### Selecting a crystal by Young's modulus from crystals that contain zirconium

The task is to find, among 12 crystals that contain zirconium, one with a Young's modulus of 108.4 GPa within 8.0 GPa. Candidates are calculated one by one with MACE-MPA-0+D3(BJ) in MACE. The table gives the mean nearest-neighbour distance of the candidates, known from earlier calculations.

```json
[
  {"candidate": "ZrHfSiGeO8", "structure": "I-4", "mean nearest-neighbour distance (Å)": 1.80},
  {"candidate": "Sr2ZrPbO6", "structure": "P4/mmm", "mean nearest-neighbour distance (Å)": 2.26},
  {"candidate": "Zr3Si3N8", "structure": "R3", "mean nearest-neighbour distance (Å)": 1.81},
  {"candidate": "Zr2HfTiO8", "structure": "C222", "mean nearest-neighbour distance (Å)": 2.03},
  {"candidate": "Zr2GeSnO8", "structure": "I-42m", "mean nearest-neighbour distance (Å)": 1.96},
  {"candidate": "Zr3Hf4TiS16", "structure": "P-3m1", "mean nearest-neighbour distance (Å)": 2.51},
  {"candidate": "ZrIN", "structure": "Pmmn", "mean nearest-neighbour distance (Å)": 2.42},
  {"candidate": "ZrHfCl8", "structure": "P-1", "mean nearest-neighbour distance (Å)": 2.39},
  {"candidate": "SrZrO3", "structure": "cubic perovskite", "mean nearest-neighbour distance (Å)": 2.26},
  {"candidate": "ZrHfBr2Cl6", "structure": "P1", "mean nearest-neighbour distance (Å)": 2.42},
  {"candidate": "ZrTi3Ni4Ge4", "structure": "P-43m", "mean nearest-neighbour distance (Å)": 2.43},
  {"candidate": "Ba2ZrSnO6", "structure": "P4/mmm", "mean nearest-neighbour distance (Å)": 2.26}
]
```

For crystals that contain zirconium, earlier results link a larger mean nearest-neighbour distance to a lower Young's modulus in most cases. The choice of the next candidate follows this trend.

The search starts with ZrHfCl8, which gives 18.6 GPa. Too low, so the search moves to a smaller mean nearest-neighbour distance. The choice is Zr2HfTiO8, with 2.03 Å, which gives 109.6 GPa. This is the crystal that was looked for, and the search stops here.